The target is a maximum zone-centre phonon frequency without LO shift of 546 cm⁻¹ ± 3 cm⁻¹ for ScInN2 (R-3m). The required biaxial strain in the (0001) plane is found from PET-OMat-S runs in UPET. The accessible settings are restricted to -3.6, -2.4, -1.2 and 0 %.

Starting at −2.4 % gives 578 cm⁻¹. The result lies above the target. To find the direction, we calculate at −1.2 % and obtain 558 cm⁻¹. A straight line through the last two runs reaches the target at about −0.5 %. The nearest available setting, 0 %, gives 545 cm⁻¹. This meets the target of 546 cm⁻¹ within tolerance, ending the search after three runs.